The biaxial strain in the (001) plane at which TiNbSiGe (Pmm2) reaches a target mean nearest-neighbour distance

At which biaxial strain in the (001) plane does the mean nearest-neighbour distance of TiNbSiGe (Pmm2) come to 2.5905 Å, within 0.0040 Å? I answered this with calculations using PBEsol in VASP. Only -2, -1, 0, +1 and +2 % can be used as settings.

At -2 %, the first calculation yields 2.5464 Å. At this point the result was too low. It is known that stretching a crystal usually moves its atoms apart, so the next run used 0 % and gave 2.5906 Å. This falls within the tolerance, which ends the search after two runs.